# Matching a target longitudinal speed of sound within crystals of space group I4/mmm

Which of 11 crystals of space group I4/mmm reaches a longitudinal speed of sound of 5.4 km/s, within 0.1 km/s? SevenNet-l3i5 calculations in SevenNet test one candidate at a time.

The table lists the mean nearest-neighbour distance of each candidate, as known from earlier calculations.

<table>
<tr><th>candidate</th><th>mean nearest-neighbour distance (Å)</th></tr>
<tr><td>CoIrRu2</td><td>2.6646</td></tr>
<tr><td>Ti5In2CoN2</td><td>2.2256</td></tr>
<tr><td>BaRuBi2</td><td>3.0908</td></tr>
<tr><td>Ni2IrSi6</td><td>2.3692</td></tr>
<tr><td>HfTa2C3</td><td>2.2381</td></tr>
<tr><td>YSc2AlN4</td><td>2.1501</td></tr>
<tr><td>Na2BeO2</td><td>1.8130</td></tr>
<tr><td>YSc2GaN4</td><td>2.1838</td></tr>
<tr><td>Cr2Ga</td><td>2.4664</td></tr>
<tr><td>Al2Cl5F</td><td>2.1760</td></tr>
<tr><td>YSc2InN4</td><td>2.3062</td></tr>
</table>

Earlier results for crystals of space group I4/mmm show that a larger mean nearest-neighbour distance mostly goes with a lower longitudinal speed of sound, which guides the choice. Starting with YSc2GaN4, the calculated longitudinal speed of sound is 8.0 km/s. To come down, the next choice is CoIrRu2, whose mean nearest-neighbour distance of 2.6646 Å is larger. It gives 5.4 km/s. This crystal fits the target, so the search stops here.